Selection of a crystal of prescribed volume per atom from crystals of two elements

Objective: one of 10 crystals of two elements with a volume per atom of 27.300 Å³, to within 0.900 Å³. Method: PET-MAD-S 1.6+D3(BJ) in UPET, one candidate per run.

The following table lists the known mean atomic mass of each candidate.

```json
[
  {"candidate": "CaCl2 (CdI2 type)", "mean atomic mass (u)": 37.0},
  {"candidate": "GeO2 (P3_121)", "mean atomic mass (u)": 34.9},
  {"candidate": "CsCl (rock salt)", "mean atomic mass (u)": 84.2},
  {"candidate": "SiTe2 (P4_12_12)", "mean atomic mass (u)": 94.4},
  {"candidate": "SiC (P3m1)", "mean atomic mass (u)": 20.0},
  {"candidate": "Bi2S3 (Pnnm)", "mean atomic mass (u)": 102.8},
  {"candidate": "MgCl2 (Pmma)", "mean atomic mass (u)": 31.7},
  {"candidate": "AlN (zinc blende)", "mean atomic mass (u)": 20.5},
  {"candidate": "Li3N (P6_3/mmc)", "mean atomic mass (u)": 8.7},
  {"candidate": "SiO2 (P1)", "mean atomic mass (u)": 20.0}
]
```

For crystals of two elements, a larger volume per atom is mostly found together with a higher mean atomic mass, according to earlier results. Candidates are chosen accordingly.

1. The search starts with Li3N: 8.054 Å³.
2. The value falls short of the target. CsCl, whose mean atomic mass is higher at 84.2 u, is calculated next. It gives 41.727 Å³.
3. Since the result is too high, the next candidate has a lower mean atomic mass. CaCl2, with 37.0 u, gives 27.640 Å³.

The crystal therefore matches the target of 27.300 Å³ within tolerance, after three runs.